# Search over biaxial strain in the (0001) plane for a target effective hole mass in AlGa3O6 (R3)

This search looks for the biaxial strain in the (0001) plane that brings the effective hole mass of AlGa3O6 (R3) to 1.514 mₑ within 0.020 mₑ. All runs use r2SCAN in VASP. The available settings were limited to 0, +1, +2 and +3 %.

The first run, at +2 %, gives 1.641 mₑ. This is too high, and one run does not show which way to go, so a second run is made at +3 %. It gives 1.675 mₑ.

That step was in the wrong direction. On the other side, at 0 %, the result is 1.458 mₑ. Linear estimation from the last two runs gives about +0.8 %. At +1 %, the closest setting available, the result is 1.552 mₑ. No available setting reaches the target of 1.514 mₑ within the tolerance. It lies between the results for the neighbouring settings 0 % and +1 %, but neither comes close enough. The closest is +1 %, with 1.552 mₑ, and a straight line between the two results reaches 1.514 mₑ at about +0.6 %.